To find the strain along [001] under uniaxial stress that gives Si4GeC (Imm2) a volume per atom of 16.530 Å³ (within 0.010 Å³), I ran a series of LDA calculations in CP2K. Of all the settings one might want, only -1, 0, +1 and +2 % can actually be computed.

The first calculation is at 0 % and yields 16.453 Å³. So far the result is too low, and because stretching a crystal usually gives it more volume, the search moves to +1 %. That run gives 16.526 Å³. That is within tolerance of the target, so the search stops here.